## Finding the strain along [110] under uniaxial stress that gives CaC2 (I4/mmm) a target volume per atom

Which strain along [110] under uniaxial stress brings the volume per atom of CaC2 (I4/mmm) to 16.45 Å³, within 0.03 Å³? The answer is sought with PET-OMat-S in UPET 0.3.1. Calculations are available only at the following settings: -3, -1.5, 0, +1.5 and +3 %.

The search begins at −1.5 %, with a result of 15.92 Å³. So far the result is too low. It is known that stretching a crystal usually gives it more volume. The search therefore continues with +1.5 % and obtains 16.26 Å³.

From the last two runs, a linear estimate gives about +3.2 %. The closest available setting, +3 %, yields 16.44 Å³. With this value inside the tolerance, no further runs are needed.